### Which of the crystals of two elements has the wanted density

We look for a crystal among 12 crystals of two elements with a density of 17.0 g/cm³. A result within 0.3 g/cm³ counts. Each candidate is calculated on its own with PBE in the unnamed code. The table below gives the known mean atomic mass of every candidate.

```
candidate       mean atomic mass (u)
Al2O3 (Cc)                      20.4
BaP (P6/mmm)                    84.2
Os2Bi (P4/nmm)                 196.5
K3Eu (Fm-3m)                    67.3
Ru4B (Im-3m)                    83.0
VSi2 (Fddd)                     35.7
K2H (I4/mcm)                    26.4
Ti6Ge (I4/mmm)                  51.4
Sn4Te (P4/mmm)                 120.5
Si7Ge (Amm2)                    33.7
Zn3O (I4/mmm)                   53.0
TaH5 (P4/mmm)                   31.0
```

Among crystals of two elements, a higher mean atomic mass mostly goes with a higher density. This is known from earlier results. It guided my choice.

The search begins with VSi2. Its density is 4.6 g/cm³.

Since the result is too low, we look for a higher mean atomic mass. Os2Bi has 196.5 u. Its result is 17.0 g/cm³.

This result is within the tolerance, so the search is over. This is the crystal we wanted.